# Finding the biaxial strain in the (001) plane at which Ga2In2SbAs3 (Pm) reaches a target mean nearest-neighbour distance

We want the biaxial strain in the (001) plane at which Ga2In2SbAs3 (Pm) has a mean nearest-neighbour distance of 2.547 Å. A tolerance of 0.001 Å is allowed. The runs use PBEsol in GPAW 26.7.0. The setting is limited to a fixed set. It can take 0, +1, +2 and +3 %, and nothing in between.

First run: 0 %. Result: 2.533 Å. The value so far is too low. Since stretching a crystal usually moves its atoms apart, the next setting is +1 %. It gives 2.540 Å. A straight line through the last two runs reaches the target at about +2.0 %. The nearest available setting is +2 %. It gives 2.547 Å. This meets the target of 2.547 Å. The search took three runs.